The thickness of a hydrogen-capped film with (111) faces at which the ionisation energy of Si (diamond) reaches 5.156 eV, within 0.010 eV, is sought. It is determined by calculations with HSE06@PBE in GPAW. Prior to these calculations, all structures were relaxed using PBEsol. Runs are limited to the following settings: 6.3, 9.4, 12.6 and 15.7 Å.

Starting at 6.3 Å, the calculation yields 5.275 eV. At the outermost setting used in the first run, the value came out too high, which leaves only the settings on one side. Of these, 9.4 Å is taken next and gives 5.162 eV. The result agrees with the target, 5.156 eV, to within the tolerance. The search is therefore stopped.